**Searching crystals of four elements for a given transverse speed of sound**

Which of 8 crystals of four elements has a transverse speed of sound of 1.3 km/s, within 0.1 km/s? I calculate the transverse speed of sound with SevenNet-0 in SevenNet, one candidate at a time. I do not need to calculate the mean atomic mass. It is known for all candidates and listed here.

| candidate | structure | mean atomic mass (u) |
|---|---|---|
| LuScAl2S6 | P2_1/c | 46.6 |
| PdPt7Si7Ge | Pm | 108.8 |
| WPb2TeO8 | I-4 | 71.2 |
| ZnCd3Te3Se | R3m | 108.0 |
| CoNiPt2Si4 | Pm | 77.5 |
| La2LuY3O9 | P3m1 | 57.6 |
| Al2GeSnO6 | R3 | 34.1 |
| YScGa2O6 | P-3m1 | 36.9 |

Earlier results for crystals of four elements show that those with a higher mean atomic mass mostly have a lower transverse speed of sound. I use this to guide my choice.

I begin the search with Al2GeSnO6 and obtain a transverse speed of sound of 3.5 km/s.

Too high, so the next candidate should have a higher mean atomic mass. I pick PdPt7Si7Ge, with 108.8 u, which gives 1.3 km/s.

With this crystal I have found the one with 1.3 km/s, after two runs in all.